At what biaxial strain in the (001) plane does HfNbNO3 (P2_1) arrive at a density of 8.129 g/cm³, give or take 0.009 g/cm³? The search below answers this with SevenNet-l3i5 calculations in SevenNet. Because runs can only be performed at -1.5, -1, -0.5 and 0 %, the question comes down to choosing among these settings.

Starting at 0 %, the calculation returns 8.007 g/cm³. It is known that stretching a crystal usually lowers its density. Since the value found so far is too low, the search shifts accordingly to -1 %, where the result is 8.101 g/cm³.

Fitting a straight line to the last two points puts the target near -1.30 %. At -1.5 %, the nearest setting available, the result is 8.148 g/cm³. No available setting delivers the target of 8.129 g/cm³ within the tolerance. It lies between the results of the neighbouring settings -1.5 % and -1 %, of which -1.5 % is closer at 8.148 g/cm³. Drawing a straight line between those two results suggests the target would be met at around -1.30 %.